The target is a Fermi velocity of 10.314 ×10⁵ m/s for MgAuSn (half-Heusler), with a tolerance of 0.030 ×10⁵ m/s. Runs with PBE in VASP are made at different values of the pressure until it is met. No settings other than 0, 1.5, 3, 4.5 and 6 GPa can be run.

At 1.5 GPa, the first calculation gives 9.932 ×10⁵ m/s. Since the value is too low and one run gives no trend, a further run follows at 0 GPa. It gives 9.777 ×10⁵ m/s. The last two runs define a straight line that meets the target at roughly 5.2 GPa. The setting 4.5 GPa lies closest to this. It gives 10.197 ×10⁵ m/s. A linear estimate from the last two results points to about 5.8 GPa. The closest setting that can be used is 6 GPa. It yields 10.298 ×10⁵ m/s. The run at 6 GPa meets the target with a value of 10.298 ×10⁵ m/s. This required four runs in total.